The task is to find which of 11 crystals that contain tellurium has a minimum direct gap of 2.2 eV, give or take 0.1 eV. Each candidate is calculated in turn with LDA (VWN), using FLEUR. These calculations start from structures that had already been relaxed, using r2SCAN rather than the method applied here. The following table shows the mean atomic mass of each candidate, a property available before the search begins.

| candidate | mean atomic mass (u) |
|---|---|
| Ge3SnTe4 (C2/m) | 105.9 |
| Be4Te3Se (P-4m2) | 62.2 |
| Zn3HgTe4 (P3m1) | 113.4 |
| ZnTe (zinc blende) | 96.5 |
| Mg2AlCuTe4 (I-42m) | 81.2 |
| MgTe (wurtzite) | 76.0 |
| CdPbTe2 (P3m1) | 143.7 |
| BeTe (zinc blende) | 68.3 |
| Pb2TeS (R-3m) | 143.5 |
| Pb6Te5Se (P2/m) | 163.3 |
| Ge2Sn2Te3Se (Cm) | 105.6 |

Previous results for crystals that contain tellurium point to a pattern. Those with a higher mean atomic mass tend to have a smaller minimum direct gap, and this pattern steers the search.

Starting with Pb6Te5Se, we find a minimum direct gap of 0.5 eV. The result is below the target. Turning to a crystal with a lower mean atomic mass, we pick Ge3SnTe4 (105.9 u) and get 0.4 eV. Against expectation, the result for Ge3SnTe4 is further from the target than before. The mean atomic mass is only part of the story, and the search proceeds. Since the value falls short, the search moves to BeTe, whose mean atomic mass of 68.3 u is lower. It gives 3.6 eV. Joining the last two results with a straight line points to a mean atomic mass near 84.8 u. The closest remaining candidate is Mg2AlCuTe4, at 81.2 u, which yields 1.3 eV. Following a straight line through the latest pair of results gives a mean atomic mass of about 76.2 u. At 76.0 u, MgTe is the closest candidate left, and it gives 2.2 eV. The target of 2.2 eV has now been reached closely enough, and this crystal ends the search after five runs.